**Selection of crystals that contain antimony by density**

Calculations with MACE-MPA-0+D3(BJ) in MACE are used to search 10 crystals that contain antimony for a density of 4.509 g/cm³, within 0.090 g/cm³. One candidate is calculated at a time. Known values of the mean atomic mass for the candidates are as follows.

| candidate | structure | mean atomic mass (u) |
|---|---|---|
| BiSbS3 | C2/m | 85.4 |
| SbI3Cl8 | P-1 | 65.5 |
| InAlSb2 | P-4m2 | 96.3 |
| BiSb3Te6 | R3m | 134.0 |
| K3SbO4 | P2/c | 37.9 |
| CaSbAsO6 | P312 | 37.0 |
| K2Hg2SbP | P-6m2 | 105.4 |
| SbAs3Te4Se2 | Pm | 101.5 |
| Al2Ga4Sb3P3 | P-4m2 | 65.9 |
| Sb8SeS11 | Pm | 70.3 |

For crystals that contain antimony, earlier results indicate that the density is mostly higher where the mean atomic mass is higher. This trend is used to select the next candidate.

1. The first candidate is SbI3Cl8, whose density comes out as 3.301 g/cm³.
2. To raise the result, the next crystal has a higher mean atomic mass: SbAs3Te4Se2, at 101.5 u. Its calculation gives 6.209 g/cm³.
3. From a straight line through the previous two results, the target should lie at a mean atomic mass of about 80.5 u. The nearest remaining crystal, BiSbS3 at 85.4 u, gives 5.807 g/cm³.
4. Since the result exceeds the target, the next candidate should have a lower mean atomic mass. This is Al2Ga4Sb3P3 (65.9 u), which gives 4.557 g/cm³.

This crystal meets the target of 4.509 g/cm³ within the tolerance and is the one sought.